We want to find the biaxial strain in the (001) plane at which the strain normal to the plane of Ba2SrTi3O9 (Amm2) reaches -0.62 %, within 0.10 %. To answer this, we run PBEsol calculations in Quantum ESPRESSO 7.5. Keep in mind that runs are possible at -2.4, -1.2, +1.2 and +2.4 % and at no other settings.

Our starting point is -2.4 %. There the result is 1.58 %. We know that a crystal that is stretched in a plane usually gets thinner across it. With the current value too high, this points to -1.2 % as the next setting, and the run there gives 0.74 %. A linear estimate from the last two runs points to about +0.7 %. The nearest setting we can use is +1.2 %, and it gives -0.63 %. This value is close enough to the target, so the search is finished.